Calculations with PBEsol in VASP 6.6.1 were used to find which of 10 crystals that contain magnesium has a minimum direct gap of 2.89 eV, within 0.20 eV. We calculated one candidate at a time. The following table reports, for each candidate, the volume per atom obtained in earlier calculations.

```
candidate    structure  volume per atom (Å³)
MgAg2SiTe4         I-4                  30.4
LiMgBO3           C2/c                   9.0
MgBe2N2          P-3m1                   7.6
Mg2Zn2Te3Se       Fmm2                  28.9
Mg2VBO6             R3                   9.5
MgPb4TeSe4         R3m                  27.8
SrMg2P2          P-3m1                  22.8
MgZnPI            P3m1                  27.8
Mg3Zn2Se2S3         Cm                  22.5
Mg3HfSn2O9      P4/mmm                  12.8
```

Among crystals that contain magnesium, a larger volume per atom mostly goes with a smaller minimum direct gap, according to earlier results. We use this to guide the search. The first candidate was Mg3Zn2Se2S3, with a minimum direct gap of 2.24 eV. The value was too low. The next candidate, Mg3HfSn2O9, has a smaller volume per atom of 12.8 Å³, and it gave 1.13 eV. The value for Mg3HfSn2O9 moved away from the target, which the rule of thumb did not predict. Other factors besides the volume per atom are involved. To raise the result, the next candidate needed a smaller volume per atom. LiMgBO3, with 9.0 Å³, gave 4.61 eV. The last two results define a straight line that reaches the target at a volume per atom of about 10.9 Å³. The nearest remaining candidate, Mg2VBO6 with 9.5 Å³, gave 3.03 eV. It is therefore the crystal that was looked for. The search required four runs.